**Target maximum zone-centre phonon frequency without LO shift among crystals of space group P-3m1**

Sought is a crystal among 13 crystals of space group P-3m1 whose maximum zone-centre phonon frequency without LO shift is 293 cm⁻¹ (within 30 cm⁻¹). Candidates are calculated one after the other with PET-OMat-S+D3(BJ), using UPET 0.3.1.

From earlier calculations, the following values of mean nearest-neighbour distance are available for the candidates:

\begin{tabular}{lr}
\hline
candidate & mean nearest-neighbour distance (Å) \\
\hline
Hf2CN4 & 1.7156 \\
Sc2AlN3 & 2.1534 \\
Pt3SnS8 & 2.4104 \\
AlIn2N3 & 2.2042 \\
Lu2SeS2 & 2.5472 \\
GaInSe2 & 2.5769 \\
RbK3Cr2O8 & 1.9482 \\
AlGa2N3 & 2.0738 \\
Hf2P2S & 2.5585 \\
ZrSn3Se8 & 2.7156 \\
CaMg2As2 & 2.7107 \\
In2Se2S & 2.6867 \\
CeAg2As2 & 2.6988 \\
\hline
\end{tabular}

For crystals of space group P-3m1, earlier results indicate that the maximum zone-centre phonon frequency without LO shift is mostly lower when the mean nearest-neighbour distance is larger. This trend was applied when selecting candidates.

A first calculation for AlGa2N3 yields 698 cm⁻¹. The value lies above the target, and a candidate with a larger mean nearest-neighbour distance is taken: Pt3SnS8 (2.4104 Å), which gives 340 cm⁻¹. Following a straight line through the last two results, a mean nearest-neighbour distance of about 2.4546 Å should fit. Lu2SeS2, with 2.5472 Å, is the nearest remaining and gives 296 cm⁻¹. With this, the sought crystal is found, and no further candidates were calculated.